We look for a crystal among 10 crystals of three elements with a Debye temperature of 359.18 K. A result within 10.00 K counts. Each candidate is calculated on its own with PBEsol in GPAW 26.7.0.

Below is the volume per atom of each candidate. These numbers are from earlier calculations.

```
candidate	structure	volume per atom (Å³)
NiIrGe2	Pmc2_1	14.29
GaAl3As4	Pmm2	22.98
ZnHgSe2	P3m1	25.52
Al2CS	P3m1	15.39
HfPdGe	half-Heusler	18.63
AlGeP	P3m1	21.41
HfWC	P3m1	13.82
Ge5Te4S	Cm	24.65
RbMgF3	cubic perovskite	13.41
TiAg4S4	I-42m	20.97
```

The choice was guided by earlier results for crystals of three elements. In that group, those with a larger volume per atom mostly have a lower Debye temperature. We start with HfWC. The result is 385.47 K. The result is above the target. The next candidate should have a larger volume per atom. We choose NiIrGe2, at 14.29 Å³. It gives 350.35 K. This is within the tolerance of the target. So this is the crystal we were looking for.